## Search across films that contain yttrium for a given ionisation energy

Target: an ionisation energy of 4.404 eV, within 0.090 eV, among 9 films that contain yttrium. Candidates are calculated sequentially with LDA in CP2K.

Earlier calculations give the following values of band gap for the candidates.

| candidate | crystal structure | film | band gap (eV) |
|---|---|---|---|
| LaYO3(11-20) | P3m1 | 3.8 Å | 2.83 |
| YAgSe2(11-20) | P3m1 | 4.1 Å | 1.63 |
| YPO4(110) | I4_1/amd | 4.9 Å | 4.41 |
| YSc2AlN4(11-20) | R3m | 6.3 Å | 1.13 |
| YSc2N3(010) | Immm | 4.6 Å | 0.33 |
| Y2O3(0001) | R-3c | 5.0 Å | 2.18 |
| NaYAsBr(11-20) | R3m | 12.4 Å | 1.49 |
| Y2Al4Ga3N9(010) | – | 14 Å, Y at the surface | 1.17 |
| YN(001) | – | 7 Å, Y at the surface | 0.16 |

Among films that contain yttrium, a larger band gap has mostly gone with a higher ionisation energy in earlier results. The search uses this to decide which candidate to try. The first candidate is YPO4(110), with a calculated ionisation energy of 7.653 eV. The result lies above the target. We therefore move to a smaller band gap and try NaYAsBr(11-20) (1.49 eV), which gives 4.372 eV. This crystal meets the target of 4.404 eV, which concludes the search after two runs.